For W4SeS7 (P3m1), the pressure is sought at which the volume per atom comes to 17.38 Å³ within 0.03 Å³. The runs use PBE+D3(BJ) in GPAW. Calculations are available only at the following settings: 0, 0.5, 1 and 2 GPa.

Starting at 0 GPa, the value comes out as 17.68 Å³.

Because pressure lowers the volume per atom and the value so far is too high, 1 GPa is the setting to try next. It gives 17.37 Å³.

With this value inside the tolerance, the search is complete after two runs.